**Search over pressure for the density of Ba2LaRuO6 (P-1)**

Ba2LaRuO6 (P-1): the pressure that gives a density of 6.9 g/cm³ within 0.1 g/cm³ is sought. Each run uses HSE06 in VASP 6.6.1. Runs are possible only at 0, 4, 8 and 16 GPa.

Run 1: 0 GPa, result 6.5 g/cm³. Current result: too low. Because pressure raises the density, 8 GPa is the setting to try next. The run gives 6.9 g/cm³. Close enough to the target of 6.9 g/cm³. Search finished.